Which of 8 crystals that contain gallium has a shear modulus of 62 GPa, within 2 GPa? The shear modulus is calculated with PET-OMAD-S in UPET for one candidate at a time. Listed below is the mean nearest-neighbour distance of each candidate, taken from earlier calculations.

```
candidate    structure  mean nearest-neighbour distance (Å)
GaPt6Sb         P4/mmm                                 2.76
Mg6GaSb          P-6m2                                 3.07
Al3GaInAs5        Imm2                                 2.48
ScGaCu2        Heusler                                 2.64
Sc6AlGa3N10       Amm2                                 2.15
Ga3Sb2As         I-4m2                                 2.56
GaIr              Pnma                                 2.54
Li2Ga2InAs        P3m1                                 2.70
```

Since earlier results for crystals that contain gallium show a larger mean nearest-neighbour distance mostly going with a lower shear modulus, the candidates are chosen accordingly.

The first candidate is Ga3Sb2As, and its shear modulus comes out as 30 GPa. With the result below the target, GaIr is chosen for its smaller mean nearest-neighbour distance of 2.54 Å. It gives 63 GPa. The crystal thus meets the target within the tolerance, and the search ended.